**Searching among crystals that contain tellurium for a given band gap**

One at a time, 15 crystals that contain tellurium are calculated with HSE06 in VASP until one has a band gap of 1.592 eV, within 0.090 eV. Relaxation of the structures was done separately, with r2SCAN. The candidates and their known mean atomic mass are as follows:

```
candidate    structure  mean atomic mass (u)
Zn2CdTe3          P3m1                 104.3
Rb6SbPTe8         Amm2                 105.4
Rb4TeS            R-3m                  83.6
Zn3HgTe4         P-43m                 113.4
Cu2HgGeTe4        Aem2                 113.8
Zn3HgTe2Se2         Pm                 101.2
ZnCdHg2Te4        Pmm2                 136.2
Zn2TeSe          I-42d                  84.3
Zn5TeSeS3         Imm2                  63.0
HgCdTe2            R3m                 142.1
Sc3AgAs2Te2      P-4m2                  81.0
K2HgSnTe2S2       Fmm2                  89.6
SiTe2            I-42d                  94.4
Cu2HgSnTe4       I-42m                 119.6
Li2HfTeO6           R3                  41.6
```

The choice is guided by earlier results for crystals that contain tellurium: where the mean atomic mass is higher, values of band gap are mostly lower. The first result, for K2HgSnTe2S2, is 0.641 eV. That is too low, so a crystal with a lower mean atomic mass comes next: Zn5TeSeS3, with 63.0 u. It gives 2.118 eV. The last two results, joined by a straight line, suggest a mean atomic mass of about 72.5 u. Among the rest, Sc3AgAs2Te2 (81.0 u) is nearest. It gives 1.577 eV. This is the crystal that was looked for, and the search ends.